Out of 11 crystals of space group Pmn2_1 we seek one whose volume per atom is 11.79 Å³ to within 0.80 Å³, computing the volume per atom for one candidate at a time with PBE in VASP 6.6.1. Known values of the mean atomic mass for the candidates are as follows.

| candidate | mean atomic mass (u) |
|---|---|
| HfMn4P2 | 65.7 |
| LaNbSi2 | 72.0 |
| InCu2Sb | 90.9 |
| ScAlN2 | 25.0 |
| TaVS5 | 56.0 |
| Ca2Zr2SO5 | 37.5 |
| GaNi2As | 65.5 |
| YNbSi2 | 59.5 |
| ScNbSi2 | 48.5 |
| K7CrSb4 | 67.7 |
| GePbCl4 | 70.3 |

The choice of candidates is guided by a trend seen in earlier results for crystals of space group Pmn2_1: where the mean atomic mass is higher, the volume per atom is mostly larger as well.

Candidate 1 is LaNbSi2, giving 19.87 Å³.

The value is too high. We move to a lower mean atomic mass and take YNbSi2 (59.5 u), which gives 18.18 Å³.

Because the last result exceeds the target, TaVS5 is taken next for its lower mean atomic mass of 56.0 u. Its result is 30.52 Å³.

This runs against the rule of thumb: the result for TaVS5 lies further from the target. The mean atomic mass is therefore not the only thing that matters, and the search proceeds. Because the last result exceeds the target, ScAlN2 is taken next for its lower mean atomic mass of 25.0 u. Its result is 12.23 Å³.

The result matches the target of 11.79 Å³ within the tolerance, and this crystal is the one sought. The search ends after four runs.